## Locating the biaxial strain in the (0001) plane at which Al10CoMo (R-3) attains a given volume per atom

We sought the biaxial strain in the (0001) plane at which the volume per atom of Al10CoMo (R-3) reaches 15.02 Å³ to within 0.02 Å³, using PBEsol calculations in GPAW 26.7.0. Runs are available at 0, +0.8, +1.6 and +2.4 % and at no other settings.

The first calculation, at +2.4 %, gave 15.35 Å³. It is known that stretching a crystal usually gives it more volume. With the current value too high, the search moved to +1.6 %, where the result was 15.18 Å³.

A linear estimate based on the last two runs places the target near +0.85 %. We therefore calculated at +0.8 %, the closest available setting, and obtained 15.02 Å³. With this value inside the tolerance, the search was concluded.